Setting biaxial strain in the (001) plane so that Ag2Au3Sn (C2/m) has the wanted density

LDA calculations in SIESTA are used to find the biaxial strain in the (001) plane at which Ag2Au3Sn (C2/m) has a density of 14.369 g/cm³, to within 0.040 g/cm³. Calculations can be done at -2.4, -1.2, 0, +1.2 and +2.4 % only.

The first run, at 0 %, gives 14.559 g/cm³. The value so far is too high. Since stretching a crystal usually lowers its density, the next setting is +2.4 %, which gives 14.207 g/cm³.

From a linear estimate, the target lies at about +1.3 %. Running the nearest setting, +1.2 %: 14.373 g/cm³. That lies close enough to the target of 14.369 g/cm³, and the search stops here after three runs.

All runs described above are listed below in the order in which they were made.

```
strain (%)  density (g/cm³)
0                    14.559
2.4                  14.207
1.2                  14.373
```